Search over biaxial strain in its plane for a set ionisation energy of SnBiSbTe4 (single layer)

The question is which biaxial strain in its plane brings the ionisation energy of SnBiSbTe4 (single layer) to 4.83 eV, within 0.01 eV. Calculations with PBE in PySCF answer it. Before these calculations, each structure was relaxed with PBEsol. The set of possible settings is limited to -1, 0, +1 and +2 %.

The first run, at 0 %, gives 4.97 eV.

The result lies above the target. With one point, the trend is unknown. The next run, at −1 %, gives 4.83 eV.

This meets the target of 4.83 eV within the tolerance. The search stops after two runs.